The question here is at which biaxial strain in the (001) plane the volume per atom of Fe2Co2NiPd3 (P2/m) reaches 13.26 Å³, within 0.04 Å³. I answered it with PET-OMat-S calculations in UPET 0.3.1. Keep in mind that we can run it at -1.6, -0.8, 0, +0.8 and +1.6 %, and at no other setting.

At 0 %, the first calculation gave 12.97 Å³. Up to now the value is too low. It is known that stretching a crystal usually gives it more volume. Following that, the search moves on to +0.8 %, where the result is 13.12 Å³. The linear estimate from the two latest runs is about +1.55 %. At +1.6 %, the nearest setting available, the result was 13.26 Å³. This result is close enough to 13.26 Å³, so no further runs are needed. The search took three runs in total.